Here we search for the pressure that brings the density of Rb2CuSbCl6 (P-3m1) to 4.11 g/cm³ within 0.03 g/cm³, using PBEsol in SIESTA. Keep in mind that runs are possible only at 0, 1.5, 3, 4.5 and 6 GPa.

The starting run at 0 GPa comes out at 3.61 g/cm³.
At this point the value is too low. Recall that pressure raises the density. Following this, we move to 3 GPa, which gives 3.96 g/cm³.
Fitting a straight line through the last two results gives about 4.3 GPa. The next run is at 4.5 GPa, as close as we can get, and it gives 4.10 g/cm³.
Since this lies within the tolerance, we stop here.